Calculations with PBEsol in GPAW were used to determine at which biaxial strain in the (001) plane the mean nearest-neighbour distance of HfTiGe2 (Amm2) came to 2.66 Å, within 0.01 Å. The calculations were restricted to the settings 0, +1, +2 and +3 %, and no other values were accessible.

A first run was made at +2 % and gave 2.69 Å. Because stretching a crystal usually moves its atoms apart, and the value obtained so far was too high, the appropriate next setting was 0 %. It gave 2.64 Å.

A linear estimate from the last two runs put the target at about +0.8 %, so the next run was made at the nearest available setting, +1 %. It gave 2.66 Å. This met the target within the tolerance, which concluded the search.

For reference, the runs were gathered in the following table in chronological order.

```
strain (%),mean nearest-neighbour distance (Å)
2,2.69
0,2.64
1,2.66
```